# Target density of Co3NiGe2 (Pm): scan over share of Ge replaced by Si

This search looked for the share of Ge replaced by Si at which Co3NiGe2 (Pm) had a density of 7.62 g/cm³, within 0.08 g/cm³. All runs used MACE-MPA-0 in MACE. Calculations were possible only at 0, 25, 50, 75 and 100 %, so the search was restricted to these settings.

The search began with a run at 50 % and a result of 8.35 g/cm³. Because the value was too high and one run could not tell the direction, the next run was placed at 25 %. It gave 8.71 g/cm³. That moved away from the target, and we turned to the other side with a run at 75 %, which gave 7.97 g/cm³. From the last two runs, a linear estimate placed the target near 99 %. We used the closest available setting, 100 %, and obtained 7.57 g/cm³. The value fell within the tolerance around the target of 7.62 g/cm³, which ended the search.